At what share of S replaced by Te does the lattice parameter a of GaIn3Se3S (P3m1) come to 3.9498 Å, within 0.0060 Å? Calculations with MACE-MPA-0+D3(BJ) in MACE 0.3.16 answer this. The computed data cover only the settings 0, 33.3, 66.7 and 100 %.

A first calculation at 100 % yields 4.0195 Å. A value above the target at the outermost setting leaves settings on one side only. The next, 33.3 %, yields 3.9614 Å. A further step, to 0 %, yields 3.9300 Å. Neither 0 % nor 33.3 %, adjacent among the available settings, gives a result within the tolerance of the target value, although the target of 3.9498 Å lies between them. The best available is 33.3 %, at 3.9614 Å. The straight line joining the two results meets the target at about 21 %.